This search seeks the strain along [0001] under uniaxial stress for which the mean nearest-neighbour distance of Zn3Cd2Se2S3 (R3m) equals 2.395 Å within 0.002 Å. All runs are PBEsol calculations in VASP 6.6.1. Only the settings -3, -1.5, 0, +1.5 and +3 % are available for calculation.

The first run, at 0 %, gives 2.377 Å. The last result was too low. The relevant physical fact is that stretching a crystal usually moves its atoms apart. Accordingly, +3 % was chosen next. This run gave 2.395 Å. The target is met within the tolerance. The search ends with this run.